Among 14 crystals that contain indium, we seek a Young's modulus of 63.62 GPa, allowing a deviation of 6.00 GPa. Calculations with MACE-MPA-0 in MACE 0.3.16 proceed one candidate at a time. The starting point is the volume per atom of each candidate, which earlier calculations supply as follows.

| candidate | volume per atom (Å³) |
|---|---|
| In3CoNi2 (Cmmm) | 17.6 |
| Al8In2Sb4AsP5 (Cm) | 25.2 |
| Al8In2As5P5 (Cm) | 23.0 |
| YScIn2N4 (P2/m) | 13.1 |
| InPt2As (Pmn2_1) | 18.5 |
| In2Ni3Sn (P-6m2) | 17.5 |
| AlGaInN3 (Cc) | 12.5 |
| In2Au2Sn (P-3m1) | 24.7 |
| GaIn2Sb3 (Pm) | 33.9 |
| InB4Sb4P (I-4) | 19.3 |
| AlGa3InSb5 (Imm2) | 31.0 |
| Al3In3AsP5 (P3m1) | 24.0 |
| Al5InAsN5 (P3m1) | 13.0 |
| Al2In2AsP3 (Cmm2) | 24.1 |

The choice of the next candidate follows a trend seen in earlier results for crystals that contain indium: a larger volume per atom mostly comes with a lower Young's modulus.

1. A first calculation, for YScIn2N4, returns 202.02 GPa.
2. Too high a value calls for a larger volume per atom. With 33.9 Å³, GaIn2Sb3 fits, and its calculation yields 51.37 GPa.
3. A straight line through the last two results puts the target at a volume per atom of about 32.2 Å³. Among the remaining candidates, AlGa3InSb5 comes nearest (31.0 Å³), and it gives 61.20 GPa.

The result meets the target of 63.62 GPa, so this crystal is the one sought.